Calculations with PET-OMat-S in UPET were used to determine the biaxial strain in its plane at which MoS2 (single layer) attains a film height of 3.419 Å, within 0.005 Å. Within this study, runs can be made at -2, -1, 0, +1 and +2 % and at no other setting.

Our initial setting of 0 % gives 3.442 Å. Being too high, the result alone does not indicate the way to go, so we tried +1 % next and obtained 3.418 Å. The result agrees with the target of 3.419 Å within the tolerance, so the search stopped here. The interpolated setting for exactly 3.419 Å is about +0.96 %.